The question is which of 11 crystals that contain germanium reaches an effective hole mass of 2.42 mₑ, within 0.05 mₑ. Each candidate is calculated in turn, with PBE in GPAW with local orbitals. The structures used here come from a relaxation with PBEsol. That step came first. Known values of band gap from earlier calculations are given in the table for each candidate.

```
candidate   structure  band gap (eV)
Si14GeSn        P-42m            0.4
Ge3SnF8            C2            3.7
HfTiSiGeO8      I-4m2            2.6
HfSiGeSnO8      I-4m2            2.8
GeSnF4         C222_1            3.5
Ge2SiN4            Pm            2.9
GeSn3F8            C2            3.3
HfGeO4           Cmmm            1.5
ZrGeO4           Cmmm            1.2
Li4GeO4           P-1            4.1
ZrHfSiGeO8      I-4m2            4.6
```

The choice uses a trend seen before in crystals that contain germanium. Crystals of this kind with a larger band gap mostly have a larger effective hole mass.

The first candidate, Ge2SiN4, gives 1.44 mₑ. The result is too low. Next is a crystal with a larger band gap: ZrHfSiGeO8, with 4.6 eV. It gives 2.46 mₑ. This crystal is the one sought. The search ends.